Looking among crystals that contain selenium for a given band gap

Aim: find which of 13 crystals that contain selenium reaches a band gap of 1.357 eV, give or take 0.080 eV. Method HSE06@PBE, program GPAW, one crystal at a time. The structures were relaxed beforehand with PBE+D3(BJ), not with the method used here.

The mean atomic mass of each candidate, known before the search:

| candidate | structure | mean atomic mass (u) |
|---|---|---|
| Ga6TeSe3S2 | Cm | 70.6 |
| Bi4Sb4Te6SeS5 | Pm | 116.4 |
| Bi2Sb2Te5Se | Cm | 137.8 |
| ZnBeTeSe | Pmm2 | 70.2 |
| Al2Ga4Tl6Se9S3 | Cm | 98.6 |
| Al2GaSe2S | Cm | 52.3 |
| InSbSe3 | R3m | 94.7 |
| Na4SrSe2F2 | P4/mmm | 41.7 |
| ZrPtSe2S2 | P3m1 | 84.7 |
| In8TeSe6S | R3m | 97.0 |
| SeO3 | C2/m | 31.7 |
| SiSe2 | Ibam | 62.0 |
| ZrSe2 | Pca2_1 | 83.1 |

I go by a trend from earlier results for crystals that contain selenium: the ones with a higher mean atomic mass mostly have a smaller band gap. I begin with Al2GaSe2S and get 1.891 eV. Too high. I switch to a higher mean atomic mass, choosing Ga6TeSe3S2 at 70.6 u: 1.598 eV. Taking the last two results as a straight line, the target lies at a mean atomic mass near 85.7 u, so I calculate ZrPtSe2S2 (84.7 u) next: 0.872 eV. Since the value is too low, I pick ZrSe2, whose mean atomic mass is lower at 83.1 u. Result: 1.410 eV. It matches 1.357 eV within the tolerance, so this is the crystal I wanted.